Which of 11 films that contain manganese reaches a maximum atomic spin moment of 4.2 μB, within 0.1 μB? Candidates are calculated one after another with PBE in Quantum ESPRESSO. The table lists the mean nearest-neighbour distance of every candidate, taken from earlier calculations.

| candidate | crystal structure | film | mean nearest-neighbour distance (Å) |
|---|---|---|---|
| Mn3CoB4(001) | – | 8 Å, Co at the surface | 1.92 |
| MnCoAs2(100) | Pmn2_1 | 5.2 Å | 2.34 |
| MnAlNi(11-20) | P6_3/mmc | 8.3 Å | 2.45 |
| MnInNi2(110) | Heusler | 4.3 Å | 2.51 |
| MnNi(110) | CsCl type | 4.1 Å | 2.45 |
| ScMnAu4(010) | C2/m | 5.4 Å | 2.77 |
| MnCoGe(11-20) | P6_3/mmc | 4.1 Å | 2.48 |
| Mn2Fe3Co5(010) | – | 10 Å, Mn at the surface | 2.42 |
| MnCoPb(11-20) | P6_3/mmc | 6.7 Å | 2.64 |
| MnMo(100) | Cmmm | 9.3 Å | 2.55 |
| MnS(001) | rock salt | 15.3 Å | 2.52 |

In earlier results for films that contain manganese, the mean nearest-neighbour distance and the maximum atomic spin moment mostly rise together. A candidate with a larger mean nearest-neighbour distance is therefore expected to have a larger maximum atomic spin moment.

1. Starting with MnCoAs2(100), the calculated maximum atomic spin moment is 3.1 μB.
2. To raise the value, MnCoPb(11-20) (mean nearest-neighbour distance 2.64 Å, so larger) is tried: 3.6 μB.
3. The result is below target. Next is ScMnAu4(010), with a larger mean nearest-neighbour distance of 2.77 Å, giving 4.2 μB.

ScMnAu4(010) yields 4.2 μB and satisfies the target of 4.2 μB.